At which pressure does Zr4HfO10 (R-3m) reach a lattice parameter a of 3.6018 Å, within 0.0020 Å? We determine this by SevenNet-l3i5 calculations with SevenNet. The runs can only be carried out at the following settings: 0, 3, 6 and 9 GPa.

Run 1 is made at 9 GPa. Result: 3.5876 Å. Known from physics: pressure usually shortens the lattice parameters. With the current value too low, the search moves to 6 GPa and obtains 3.6015 Å. The result is within the tolerance, which completes the search. In total we made two runs.